# Locating a wanted band gap among crystals that contain gallium

Which of 10 crystals that contain gallium has a band gap of 4.168 eV, within 0.100 eV? The band gap is calculated with HSE06@PBE in GPAW, one candidate at a time. Before these calculations, the structures were relaxed with PBEsol. Each candidate's mean atomic mass is known beforehand and is shown in the following table.

```
candidate,structure,mean atomic mass (u)
Ga2O3,Pbcn,37.5
GaN,R-3m,41.9
GaAlAs2,I-42d,61.6
AlGa3SbAs3,Pmm2,72.8
MgGaInO4,R3m,39.0
Al2GaN3,Imm2,27.6
Al2GaIn3As4P2,P1,69.1
Ga4InAs2P3,Cm,63.6
Al5GaIn2As8,I-4m2,64.6
TaGaO4,I4_1/amd,52.4
```

Since earlier results for crystals that contain gallium show that those with a higher mean atomic mass mostly have a smaller band gap, the mean atomic mass of each candidate offered a guide to where its band gap would lie.

1. The search starts with Ga4InAs2P3, which gives a band gap of 1.629 eV.
2. The result lies below the target. The next candidate therefore has a lower mean atomic mass: MgGaInO4, at 39.0 u, which gives 3.609 eV.
3. A straight line through the last two results puts the target at a mean atomic mass of about 32.1 u. Of the candidates left, Al2GaN3 comes nearest (27.6 u), and it gives 4.582 eV.
4. The last two results, joined by a straight line, point to a mean atomic mass of about 32.5 u. Running Ga2O3 (37.5 u), the nearest remaining, gives 4.139 eV.

The search ends here, as this crystal is the one that was looked for.